One at a time, 16 crystals that contain indium are calculated with HSE06@PBE in GPAW until one reaches a band gap of 1.66 eV, within 0.10 eV. The geometries used here were relaxed with r2SCAN in an earlier step.

Each candidate's mean atomic mass is known in advance and listed below.

| candidate | mean atomic mass (u) |
|---|---|
| In2BrCl (Amm2) | 86.2 |
| MgAlInO4 (Imma) | 32.9 |
| Al2Ga2InP5 (Cm) | 46.3 |
| Al4GaInAs6 (C222) | 61.8 |
| In6WO12 (R-3) | 56.0 |
| Ga2InAsP2 (Cm) | 65.2 |
| AlIn3O6 (R3) | 46.7 |
| Ga5InN6 (P3m1) | 45.6 |
| Ga2InP3 (P6_3mc) | 57.9 |
| Al2InAsP2 (Cm) | 50.9 |
| KInS2 (R-3m) | 54.5 |
| Lu3Al4InO12 (R3) | 47.0 |
| AlInAs2 (I-42d) | 72.9 |
| MgInBr3 (Pnma) | 75.8 |
| AlGa4InP6 (P3m1) | 50.5 |
| In6AsP5 (C222) | 76.6 |

Within crystals that contain indium, earlier results indicate that the band gap is mostly smaller where the mean atomic mass is higher. This guides which candidate comes next.

The first run, on Lu3Al4InO12, yields 5.02 eV. This is too high, so the next candidate has a higher mean atomic mass: In2BrCl, at 86.2 u. It gives 1.52 eV. Below the target. Next is In6AsP5, whose mean atomic mass is lower at 76.6 u, giving 1.04 eV. The value of In6AsP5 went the wrong way, so the mean atomic mass does not settle the result on its own. The search continues. A lower mean atomic mass should raise the result, so AlInAs2 (72.9 u) follows and gives 1.46 eV. Too low, so the search moves to a lower mean atomic mass and takes Ga2InAsP2 (65.2 u), which yields 1.59 eV. That matches the target of 1.66 eV, so this is the crystal sought. The search ends after five runs.